**Data on crystals of four elements: selection by elastic constant C12**

Which of 10 crystals of four elements has an elastic constant C12 of 75 GPa, within 2 GPa? The elastic constant C12 is calculated for one candidate at a time, with PBE in CP2K.

For each candidate, the formation energy had already been calculated. These values are collected in the table below.

| candidate | structure | formation energy (eV/atom) |
|---|---|---|
| AlBPN | P3m1 | -0.80 |
| Ba2TiTaO6 | Fm-3m | -3.07 |
| Al2InAs2N | I-4m2 | -0.31 |
| Ba2NbAlO6 | P4/mmm | -2.86 |
| ScPb2SbO6 | Fm-3m | -1.73 |
| SrLi3GaTe4 | P-43m | -0.75 |
| Ba2HfTiS6 | Fm-3m | -1.80 |
| Cd4TeSeS2 | P3m1 | -0.57 |
| YPbPS | P4/mmm | -1.08 |
| Ba2ZrSnO6 | P4/mmm | -2.69 |

Earlier results for crystals of four elements show that those with a higher formation energy mostly have a lower elastic constant C12. This was used to guide the choice of candidates. Ba2HfTiS6 is calculated first. An elastic constant C12 of 69 GPa is obtained. Since the value is too low, a candidate with a lower formation energy is chosen. Ba2ZrSnO6 (-2.69 eV/atom) gives 73 GPa. The target 75 GPa is thereby met, so this crystal was taken as the one looked for.